Using PBEsol in Quantum ESPRESSO 7.5, I searched for the biaxial strain in the (0001) plane at which the strain normal to the plane of Co (hcp) equals 0.898 %, within a tolerance of 0.090 %. The calculations can only be carried out at -1.6, -0.8, +0.8 and +1.6 %, so the answer is limited to these settings.

The first run, at -0.8 %, gave 0.470 %. With the result too low, I relied on the fact that a crystal that is stretched in a plane usually gets thinner across it. That points towards -1.6 %, which gave 0.878 %. With this result the target is met within the tolerance, after two runs.